We wish to determine the biaxial strain in the (001) plane for which TiGeO4 (I-4m2) has a mean nearest-neighbour distance of 1.923 Å, allowing a tolerance of 0.001 Å. Each trial is a calculation with rev-vdW-DF2, carried out in CP2K 2026.2. Only the settings -2.4, -1.2, 0, +1.2 and +2.4 % may be used for runs. Intermediate values are not accessible.

The first run, at +1.2 %, gives 1.925 Å.

Because stretching a crystal usually moves its atoms apart, a result that is too high tells us on which side of the current setting to look. The next run uses -1.2 % and yields 1.912 Å.

The target lies between the results at -1.2 % and +1.2 %. We therefore try 0 %, which lies between them, and obtain 1.923 Å.

The result therefore meets the target within the tolerance. In total, three runs were needed.

The runs described above are collected in the following table, in the order in which they were carried out.

```json
[
  {"strain (%)": 1.2, "mean nearest-neighbour distance (Å)": 1.925},
  {"strain (%)": -1.2, "mean nearest-neighbour distance (Å)": 1.912},
  {"strain (%)": 0, "mean nearest-neighbour distance (Å)": 1.923}
]
```